### Searching crystals that contain oxygen for a wanted elastic constant C11

The task is to find, among 14 crystals that contain oxygen, one with an elastic constant C11 of 117 GPa within 20 GPa. Each candidate is calculated in turn with optB88-vdW in CP2K 2026.2. From earlier calculations, the candidates have the volumes per atom shown in the table.

| candidate | structure | volume per atom (Å³) |
|---|---|---|
| SrTiO3 | cubic perovskite | 12.177 |
| OsO3 | ReO3 type | 13.194 |
| CaTiO3 | cubic perovskite | 11.648 |
| Ba2TiO4 | I4/mmm | 15.751 |
| ScAgO2 | R-3m | 14.035 |
| PbTiO3 | cubic perovskite | 12.517 |
| PbZrO3 | cubic perovskite | 14.678 |
| ReO3 | ReO3 type | 13.301 |
| Ba2ZrO4 | I4/mmm | 17.414 |
| AgBiO2 | R-3m | 19.337 |
| Ba2HfO4 | I4/mmm | 16.976 |
| HfPbO3 | cubic perovskite | 14.146 |
| SnPbO3 | cubic perovskite | 14.249 |
| GaAgO2 | R-3m | 12.566 |

Earlier results for crystals that contain oxygen show that those with a larger volume per atom mostly have a lower elastic constant C11. This guides the choice of the next candidate.

For Ba2HfO4, the first candidate, the calculation gives 229 GPa. Above the target: a larger volume per atom is needed, and AgBiO2, at 19.337 Å³, gives 111 GPa. Here the crystal meets the target of 117 GPa, and no further candidates need checking.